The task is to find the biaxial strain in the (001) plane at which BaNaZrBiO6 (F-43m) has a band gap of 1.152 eV, within 0.030 eV. The calculations are carried out with PBE in SIESTA. Calculations can only be run at the following settings: -2.4, -1.2, 0, +1.2 and +2.4 %.

A first run at 0 % yields 1.008 eV.

The value is too low. A second run, at -1.2 %, is needed to see which direction helps, and it gives 1.154 eV. This result is close enough to the target, so no further runs are needed.